Question: which of 9 crystals of two elements has a minimum direct gap of 1.38 eV, within 0.20 eV? We calculate the minimum direct gap with HSE06@PBE in GPAW 26.7.0, one candidate at a time. The geometries come from an earlier relaxation with r2SCAN, not from the method used for the values. The mean atomic mass is known for all candidates. Here it is:

| candidate | mean atomic mass (u) |
|---|---|
| Y2O3 (Pbcn) | 45 |
| CdSe (zinc blende) | 96 |
| BaC2 (I4/mmm) | 54 |
| HgF2 (fluorite) | 80 |
| CsBr (rock salt) | 106 |
| SnS2 (Fd-3m) | 61 |
| CdTe (wurtzite) | 120 |
| BeO (P4_2/mnm) | 13 |
| SiC3 (P-4m2) | 16 |

In earlier results for crystals of two elements, mean atomic mass and minimum direct gap mostly move in opposite directions: a higher mean atomic mass, a smaller minimum direct gap. That tells us where to look. We start with Y2O3, which gives 6.17 eV. Too high. So next a crystal with a higher mean atomic mass: CdTe, whose mean atomic mass is 120 u. It gives 1.37 eV. That settles it. This crystal is the one looked for.